**Crystals of space group Pm that contain sulfur: picking a crystal with the desired band gap**

Among 11 crystals of space group Pm that contain sulfur, I looked for one with a band gap of 1.9 eV to within 0.1 eV, running PBE in VASP 6.6.1 on one candidate after the other.

Every candidate has a known mean atomic mass, shown in the following table.

| candidate | mean atomic mass (u) |
|---|---|
| MgZn3SeS3 | 49 |
| Hg4Te2SeS | 146 |
| BeCd2HgS4 | 70 |
| Mg4TeSe2S | 52 |
| CdSn2Pb3S6 | 97 |
| Cd4Te2SeS | 102 |
| Zn4Te2SeS | 78 |
| Ge3SnTe2SeS | 88 |
| Cd3HgSe3S | 101 |
| Nb3S2O2 | 54 |
| In4TeS3 | 85 |

For crystals of space group Pm that contain sulfur, earlier results link a higher mean atomic mass to a smaller band gap in most cases. This is used to pick the next candidate.

For Cd3HgSe3S, the first candidate, the result is 0.1 eV. That is too low, so the next pick has a lower mean atomic mass: MgZn3SeS3, with 49 u. It gives 1.9 eV. With 1.9 eV, MgZn3SeS3 meets the target, reached in two runs.